## Crystals that contain tin: search by maximum lasting d-shell moment

This page follows a search among 8 crystals that contain tin for a maximum lasting d-shell moment of 2.66 μB, within 0.10 μB. Each candidate gets its own PBEsol+DMFT calculation in w2dynamics 1.1.5 on the bands of Quantum ESPRESSO 7.5. We relax the crystal structures with r2SCAN before these calculations. DMFT describes the paramagnet at 600 K. For each candidate, we already know the maximum instantaneous d-shell moment from previous calculations. The table collects these values.

| candidate | max. instantaneous moment of a d shell (μB) |
|---|---|
| Fe2IrSn (F-43m) | 2.8 |
| MnNi6Sn (Fm-3m) | 3.8 |
| Zr6NiSn2 (P-62m) | 1.1 |
| ZrPdSn (half-Heusler) | 0.8 |
| Ni4Sn2BiSb (I4/mmm) | 1.0 |
| MnNi6Sn (P4/mmm) | 3.7 |
| Fe2CoSn (F-43m) | 2.8 |
| Nb3Sn (Pm-3n) | 1.7 |

For crystals that contain tin, earlier results link a larger maximum instantaneous d-shell moment to a larger maximum lasting d-shell moment in most cases, and we pick candidates accordingly. For Ni4Sn2BiSb, the first candidate, we get 0.06 μB. The result is too low. Next comes Fe2IrSn, whose maximum instantaneous d-shell moment is larger at 2.8 μB, and it yields 2.67 μB. This is the crystal we look for, and no further candidates are needed.